## Looking for the strain along [001] under uniaxial stress that gives Si3Ge (Cmcm) the wanted volume per atom

Goal for Si3Ge (Cmcm): find the strain along [001] under uniaxial stress at which its volume per atom reaches 20.649 Å³, within 0.020 Å³. We calculate this with Tersoff in LAMMPS 22 Jul 2025. The available settings are limited to 0, +1.5, +3 and +4.5 %, and the answer must be sought among these.

At +3 % the first run comes out at 20.969 Å³. 0 % is the next setting to try, since the current value is too high and stretching a crystal usually gives it more volume. It comes out at 20.644 Å³. That matches 20.649 Å³ within the tolerance. Search finished.